# Adjusting the share of Li replaced by Na to set the lattice parameter a of Li2Se (antifluorite)

The question was at which share of Li replaced by Na the lattice parameter a of Li2Se (antifluorite) would reach 6.65 Å, within 0.03 Å. Calculations with r2SCAN+D3(BJ) in the unnamed code were used to answer it. Calculations could be performed at 0, 37.5, 50, 87.5 and 100 %, and at these settings alone.

The value obtained in the first run, at 37.5 %, was 6.27 Å. The value was too low. Since one run alone did not indicate the direction, a second one followed at 0 %, giving 5.92 Å. By a linear estimate through the last two points, the target lay at about 78 %. At 87.5 %, the nearest setting that could be used, the result was 6.64 Å. With this value inside the tolerance, the search was complete after three runs.